# Finding a crystal with the wanted ionisation energy among films with (110) faces

We look for a crystal with an ionisation energy of 6.276 eV, give or take 0.100 eV, among 12 films with (110) faces. The ionisation energy is computed for one candidate after another, with PBEsol in GPAW. For each candidate, the band gap from earlier calculations is as follows.

<table>
<tr><th>candidate</th><th>crystal structure</th><th>film</th><th>band gap (eV)</th></tr>
<tr><td>HfSiO4(110)</td><td>I4_1/amd</td><td>9.3 Å</td><td>4.473</td></tr>
<tr><td>MgZnHF3(110)</td><td>Cmcm</td><td>9.0 Å</td><td>5.158</td></tr>
<tr><td>CsBrF(110)</td><td>I4/mmm</td><td>12.1 Å</td><td>2.626</td></tr>
<tr><td>AlAgS2(110)</td><td>I-42d</td><td>4.0 Å</td><td>2.661</td></tr>
<tr><td>SiGe(110)</td><td>zinc blende</td><td>3.9 Å, H-capped</td><td>2.086</td></tr>
<tr><td>InCuSe2(110)</td><td>I-42d</td><td>12.2 Å</td><td>0.445</td></tr>
<tr><td>MgTe2(110)</td><td>Pa-3</td><td>12.4 Å</td><td>0.890</td></tr>
<tr><td>CdTe(110)</td><td>zinc blende</td><td>18.4 Å</td><td>1.092</td></tr>
<tr><td>Ge(110)</td><td>Ia-3</td><td>4.9 Å, H-capped</td><td>1.391</td></tr>
<tr><td>LiAsSe2(110)</td><td>C2/m</td><td>10.9 Å</td><td>0.495</td></tr>
<tr><td>GePbSeS(110)</td><td>Pmn2_1</td><td>7.6 Å</td><td>0.625</td></tr>
<tr><td>GeSe2(110)</td><td>I-42d</td><td>8.2 Å</td><td>1.455</td></tr>
</table>

For films with (110) faces, earlier calculations suggest that the band gap and the ionisation energy tend to rise together: a larger band gap mostly means a higher ionisation energy. That guides which candidate to try. The search begins with GeSe2(110). Its ionisation energy is 6.038 eV. That is too low, so a crystal with a larger band gap is next: SiGe(110), whose band gap is 2.086 eV. It gives 4.974 eV. This time the rule of thumb did not hold: SiGe(110) took us further from the target. So the band gap is not all that matters here. The search goes on. As the last result is too low, we pick HfSiO4(110), whose band gap of 4.473 eV is larger, and find 7.909 eV. Following a straight line through the two latest results, we aim for a band gap of about 3.145 eV. That points to AlAgS2(110) (2.661 eV), which gives 6.326 eV. So this is the one, and no further candidates need checking.